# Which of the crystals of three elements has the wanted minimum direct gap

PBE0 calculations in VASP are used to find, among 10 crystals of three elements, one with a minimum direct gap of 3.54 eV. A result within 0.20 eV counts as a match. Candidates are calculated one by one. Structures were relaxed beforehand with PBEsol. The mean atomic mass is available for all candidates before the search. The list follows.

```
candidate  structure  mean atomic mass (u)
SrTiO3           R3m                 36.70
LuVO4         I4_1/a                 48.32
HgCdTe2          R3m                142.05
LiCoO2          R-3m                 24.47
PbTiO3          Amm2                 60.61
In2AsP         P-4m2                 83.88
HfTiO4         P-4m2                 48.39
GaInP2           R3m                 61.62
MgCdTe2         P3m1                 97.98
In4SbAs3        P3m1                100.73
```

The choice is guided by earlier results for crystals of three elements. In these, a higher mean atomic mass mostly comes with a smaller minimum direct gap. First candidate: PbTiO3, with a minimum direct gap of 4.20 eV. Above the target. The search turns to In2AsP, whose mean atomic mass is 83.88 u, a higher value. Its result is 1.60 eV. A linear estimate from the last two results gives a mean atomic mass of about 66.52 u. The closest remaining candidate is GaInP2, at 61.62 u. The result is 2.26 eV. This search ends with no crystal found. It used three runs. The wanted mean atomic mass is expected between 60.61 u and 61.62 u, based on the results and the search rule. The candidates not yet computed all fall outside that range. The best result is 4.20 eV, obtained for PbTiO3.